The task is to identify, among 12 crystals of space group P3m1, a crystal whose density equals 8.820 g/cm³ within 0.300 g/cm³. Calculations are performed with PET-OMat-S in UPET 0.3.1 for one candidate at a time. The table below gives the known mean atomic mass of all candidates.

```json
[
  {"candidate": "AlGa2SbP2", "mean atomic mass (u)": 58.4},
  {"candidate": "Cu2AuI3", "mean atomic mass (u)": 117.5},
  {"candidate": "AlIn2SbAs2", "mean atomic mass (u)": 88.0},
  {"candidate": "Co3Ni2Ru", "mean atomic mass (u)": 65.9},
  {"candidate": "FePdPt", "mean atomic mass (u)": 119.1},
  {"candidate": "ZrSi2Ge3", "mean atomic mass (u)": 60.9},
  {"candidate": "Al2Cu2Ag2Au3", "mean atomic mass (u)": 109.7},
  {"candidate": "VGaC2", "mean atomic mass (u)": 36.2},
  {"candidate": "InCuAg2", "mean atomic mass (u)": 98.5},
  {"candidate": "Zr3Nb3C4", "mean atomic mass (u)": 60.0},
  {"candidate": "CoRhRu", "mean atomic mass (u)": 87.6},
  {"candidate": "SrAlSnH", "mean atomic mass (u)": 58.6}
]
```

The choice of candidate follows a trend seen in earlier results for crystals of space group P3m1: where the mean atomic mass is higher, the density is mostly higher as well. The search starts with AlGa2SbP2, whose density is calculated to be 4.097 g/cm³. Since the result lies below the target, we turn to a crystal with a higher mean atomic mass, namely InCuAg2 at 98.5 u. It gives 8.949 g/cm³. This lies within the tolerance around the target of 8.820 g/cm³, so this crystal is the one sought, found after two runs.